Using VASP with PBEsol+U, we calculate the minimum direct gap of 8 crystals that contain lithium one at a time, until one reaches 3.1 eV within 0.1 eV. All structures had first been relaxed with PBE, and the calculations were then done on those structures.

Each candidate comes with a known mean atomic mass, listed here.

\begin{tabular}{lrr}
\hline
candidate & structure & mean atomic mass (u) \\
\hline
CsLiAuCl3 & Ama2 & 74 \\
Li2O & Pn-3m & 10 \\
LiMn2InTe4 & I-42m & 93 \\
KLiF2 & P4/mmm & 21 \\
LiInF2 & P4/mmm & 40 \\
LiGaO2 & Pna2\_1 & 27 \\
LiAgF2 & P4/mmm & 38 \\
LiCuF2 & P4/mmm & 27 \\
\hline
\end{tabular}

Earlier results for crystals that contain lithium show that those with a higher mean atomic mass mostly have a smaller minimum direct gap. We use this to guide the choice of candidates. We begin with LiInF2, which gives 0.7 eV. Since the value is too low, the next candidate should have a lower mean atomic mass. We take Li2O, with 10 u, which gives 3.1 eV. This crystal is the one we were looking for, so the search ends here.